# Selecting among crystals of space group C2/m by shear modulus

Among 9 crystals of space group C2/m, one is sought whose shear modulus is 140.98 GPa, within 5.00 GPa. Each candidate is calculated in turn, using PET-OMAD-S in UPET 0.3.1. The table below lists the formation energy of each candidate. These values come from earlier calculations.

| candidate | formation energy (eV/atom) |
|---|---|
| Zr2Ti2SiGe | −0.74 |
| MgSnC2N4 | −0.24 |
| Ti2W3 | −0.05 |
| TaPd5 | −0.44 |
| Pb6Te5Se | −0.39 |
| NaTlSb2Se4 | −0.48 |
| YSc2N3 | −1.98 |
| YSc4Al2N7 | −1.72 |
| Hf2Ta5N7 | −1.34 |

The choice is guided by earlier results. For crystals of space group C2/m, those with a higher formation energy mostly show a lower shear modulus.

The search starts with Zr2Ti2SiGe. It gives 64.67 GPa. The value is too low. So the search moves to a lower formation energy. The next candidate is YSc4Al2N7 (−1.72 eV/atom), which gives 139.79 GPa. This crystal is the one sought. The search took two runs.